Dependence of the minimum optical phonon frequency of TiCoSb (half-Heusler) on pressure

The aim is to find the pressure at which TiCoSb (half-Heusler) has a minimum optical phonon frequency of 240.0 cm⁻¹ within 0.9 cm⁻¹, using PBEsol calculations in GPAW. Runs are available only at 0, 2, 4 and 8 GPa.

The first run, at 2 GPa, gives 244.9 cm⁻¹.

Too high, but one run gives no direction. A second run at 0 GPa yields 239.9 cm⁻¹.

This is within the tolerance, and the search ends.

Between the runs, the interpolated setting for exactly 240.0 cm⁻¹ is about 0.04 GPa.